Picking a crystal by its transverse speed of sound from crystals that contain selenium

Among 11 crystals that contain selenium, which one has a transverse speed of sound of 2.03 km/s, within 0.03 km/s? I find out with Stillinger-Weber calculations in LAMMPS, one crystal at a time. I list the known mean atomic mass for each candidate here.

```
candidate     structure  mean atomic mass (u)
Zn6Se5S              Cm                    68
ZnCdSeS            Pmm2                    72
Cd3SeS2            P3m1                    80
Zn4HgSe2S3           Cm                    72
Zn4CdTeSe4          R3m                    82
Cd2TeSe             R3m                   108
Zn2Cd3Hg3Se8       Cmm2                   106
ZnCd3SeS3          Amm2                    72
ZnCd3SeS3          P3m1                    72
Cd4HgTe3Se2         R3m                   119
Zn8Te5Se2S           Pm                    84
```

For crystals that contain selenium, a higher mean atomic mass has mostly gone with a lower transverse speed of sound in earlier results, and this guides my choice. My first calculation is for Zn8Te5Se2S, which gives 2.38 km/s. Too high. The next candidate should have a higher mean atomic mass, so I pick Cd2TeSe (108 u), which gives 2.04 km/s. It matches the target of 2.03 km/s within the tolerance, so this is the crystal I was looking for.